W2Mo2Se7S (P3m1): the biaxial strain in the (0001) plane that gives the wanted minimum direct gap

Calculations with rev-vdW-DF2 in VASP 6.6.1 are used to find the biaxial strain in the (0001) plane at which W2Mo2Se7S (P3m1) has a minimum direct gap of 0.67 eV, to within 0.01 eV. No settings other than 0, +0.5, +1 and +1.5 % were considered in the runs.

A first run at 0 % gives 0.77 eV.

Since the value at the extreme setting was already too high, the search is limited to the settings on one side. +0.5 % is tried next and gives 0.71 eV.

Linear estimation from the last two results gives about +0.83 %. At +1 %, the nearest setting available, 0.66 eV is obtained.

The target of 0.67 eV is met within the tolerance, and the search is stopped.